For H5C5N3O (P-1), the pressure is varied until the minimum direct gap lies within 0.03 eV of 3.60 eV. The minimum direct gap at each setting is calculated with HSE06+D3(BJ) in the unnamed code. Runs are available only at 0, 2, 4, 6 and 8 GPa.

We begin at 6 GPa and obtain 3.48 eV. Since the result lies below the target and the direction of change is not yet known, a second run follows at 8 GPa: 3.39 eV. The last two results, joined by a straight line, point to about 3.3 GPa. We run the nearest available setting, 4 GPa, and obtain 3.59 eV. This meets the target of 3.60 eV within the allowed deviation. No further runs are needed.